For Al4GaAs4P (R3m), the density depends on the biaxial strain in the (0001) plane. This search finds the biaxial strain in the (0001) plane that gives a density of 3.74 g/cm³, within 0.01 g/cm³. The calculations are done with PET-OMat-S+D3(BJ) in UPET 0.3.1. Only the settings -2, -1, 0, +1 and +2 % are available for runs.

A first calculation is made at −2 %. It returns 3.91 g/cm³. The value so far is too high. Since stretching a crystal usually lowers its density, the next setting is taken from the side this points to. That setting is −1 %. It gives 3.85 g/cm³. The last two results define a straight line. This line meets the target at about +0.8 %. The next run uses the nearest setting, +1 %, and gives 3.74 g/cm³. The target of 3.74 g/cm³ is reached within the tolerance. The search stops after three runs.

The runs described above are listed below in chronological order.

<table>
<tr><th>strain (%)</th><th>density (g/cm³)</th></tr>
<tr><td>−2</td><td>3.91</td></tr>
<tr><td>−1</td><td>3.85</td></tr>
<tr><td>1</td><td>3.74</td></tr>
</table>